**Matching a wanted maximum zone-centre phonon frequency without LO shift within crystals of space group R3**

Which of 11 crystals of space group R3 has a maximum zone-centre phonon frequency without LO shift of 675 cm⁻¹, within 6 cm⁻¹? The maximum zone-centre phonon frequency without LO shift is calculated for one candidate at a time with SevenNet-0+D3(BJ) in SevenNet. For each candidate, the bulk modulus is already known from previous calculations and is listed below.

```
candidate,bulk modulus (GPa)
Sc2Br3Cl3,11.60
LaYAlGaO6,163.84
Mg2SiGeO6,179.30
Zn2SiSnO6,165.58
Mg2SiSnO6,164.70
Lu2AlGaO6,187.97
Mg2HfGeO6,152.90
MgZnSn2O6,151.51
Mg2TiSiO6,175.51
ScIn3O6,160.50
Sc3BiO6,144.60
```

Earlier results for crystals of space group R3 show that those with a higher bulk modulus mostly have a higher maximum zone-centre phonon frequency without LO shift. The next candidate is chosen with this in mind.

The first calculation is for Sc3BiO6. Its maximum zone-centre phonon frequency without LO shift comes out as 627 cm⁻¹.

The last result falls short of the target, so LaYAlGaO6 is calculated next, with a higher bulk modulus of 163.84 GPa. It gives 713 cm⁻¹.

From the last two points, a straight line predicts a bulk modulus of roughly 155.34 GPa. The nearest remaining crystal is Mg2HfGeO6, with 152.90 GPa. It yields 679 cm⁻¹.

That meets the target of 675 cm⁻¹ within the tolerance, and the search stops after three runs.